Search among crystals that contain gallium for a given band gap

Among 11 crystals that contain gallium, one with a band gap of 1.339 eV within 0.080 eV is sought. PBE0 calculations in VASP 6.6.1, one candidate at a time. The structures used had been relaxed with r2SCAN. Mean atomic mass, already known, for each candidate:

```
candidate      structure  mean atomic mass (u)
Ga3Sb2As            Imm2                  87.9
ScGaCu2O4           R-3m                  38.2
Ga2InAs3            P3m1                  79.8
Al3GaP4               Cm                  34.3
Ga3InCd2S8            C2                  57.5
ScGa2In3N6          C2/m                  51.1
AlGa2InSb4          P3m1                  96.0
GaIn3Cd2S8            C2                  64.0
GaInP2               R3m                  61.6
V4AlGaBi2O16          P1                  40.6
Al3GaIn2As3P3         Cm                  58.2
```

Among crystals that contain gallium, those with a higher mean atomic mass have mostly had a smaller band gap in earlier results, which guides the search.

For Ga3InCd2S8, the first candidate, band gap is 2.862 eV. The result is too high, which points to a higher mean atomic mass. The next candidate is therefore Ga3Sb2As, with a mean atomic mass of 87.9 u, and it gives 1.340 eV. Match found after two runs: this crystal meets 1.339 eV within tolerance.